For MnCdCl4 (single layer), the question is which biaxial strain in its plane brings the film height to 2.85 Å within 0.01 Å. Calculations with PBEsol+U in VASP were used to find out. Because the available runs cover just 0, +1.2, +2.4 and +3.6 %, the question can only be answered to the resolution of these settings.

Starting at +2.4 % gives a value of 2.75 Å. This is too low, and one run does not show which way to go, so a second run was made at +3.6 %. It gives 2.71 Å. A linear estimate based on the last two runs gives about -0.6 %. The nearest available setting is 0 %, and there the result is 2.85 Å. The result at 0 %, 2.85 Å, meets the target of 2.85 Å, and the search was complete after three runs.